**A target minimum direct gap among crystals that contain selenium**

Question: which of 9 crystals that contain selenium has a minimum direct gap of 2.339 eV, within 0.050 eV? The minimum direct gap is calculated with r2SCAN+D3(BJ) in VASP 6.6.1, one candidate at a time.

Each candidate's mean nearest-neighbour distance, as found in earlier calculations, is given in the table.

```
candidate          mean nearest-neighbour distance (Å)
BiSbTe2Se (R3m)                                   3.01
WMo3Se2S6 (Cm)                                    2.42
Bi3SbTe4Se2 (Pm)                                  3.01
WMoSe2S2 (P3m1)                                   2.45
WMo3Se4S4 (R3m)                                   2.44
ZrSe2 (I4_1/amd)                                  2.66
Hf2Sn2SeS7 (P3m1)                                 2.56
MoTeSe (R3m)                                      2.60
SiSe2 (C222_1)                                    2.28
```

Earlier results for crystals that contain selenium show that those with a larger mean nearest-neighbour distance mostly have a smaller minimum direct gap. This guides the choice. The first candidate is WMoSe2S2. Its minimum direct gap comes out as 1.477 eV. The value falls short of the target, so the choice moves to a smaller mean nearest-neighbour distance. SiSe2 (2.28 Å) gives 2.316 eV. This crystal meets the target 2.339 eV, and the search ends.